## How the volume per atom of Ta5NbRu6 (C2/m) depends on pressure: status of the search

The question for Ta5NbRu6 (C2/m) is at which pressure its volume per atom reaches 15.738 Å³, within 0.020 Å³. I am answering it with r2SCAN calculations in VASP 6.6.1. I can only run calculations at the following settings: 0, 2, 4 and 6 GPa.

I started at 4 GPa, which gives 15.611 Å³.

The value so far was too low. Since pressure lowers the volume per atom, I moved to 2 GPa, on the side this points to, and obtained 15.727 Å³.

That is close enough to the target of 15.738 Å³, and the search ends here.